**Dependence of the minimum direct gap of SiGeO4 (P-42_1m) on the biaxial strain in the (001) plane**

The question here is which biaxial strain in the (001) plane gives SiGeO4 (P-42_1m) a minimum direct gap of 2.96 eV, within 0.02 eV. It is answered by a series of PBE calculations in CP2K. Before these calculations, the structures had been relaxed with PBEsol. Calculations are available only at the settings -1, 0, +1 and +2 %.

The search begins at 0 %, where the result is 2.84 eV. A second point is needed, as the value is too low but one run cannot show which way to go. At +2 %, the result is 2.64 eV. From the last two runs, a linear estimate puts the target at roughly -1.2 %. At -1 %, the nearest setting available, the result is 2.96 eV. The result falls within the tolerance, which ends the search after three runs.